This section seeks the pressure that brings the change in volume per atom of HfTiIr2Si4 (Pm) to -0.84 %, within 0.10 %. The calculations are done with PBEsol in VASP. Within this work, runs are possible at 1.5, 3, 4.5 and 6 GPa and at no other settings.

With 4.5 GPa as the first setting, the result is -2.35 %. This is too low, and a single run does not show which way to go, so a second run is made at 3 GPa. It gives -1.61 %. According to a linear estimate from the last two runs, the target lies near 1.4 GPa. The closest available setting, 1.5 GPa, gives -0.84 %. The tolerance is satisfied at this point, which concludes the search.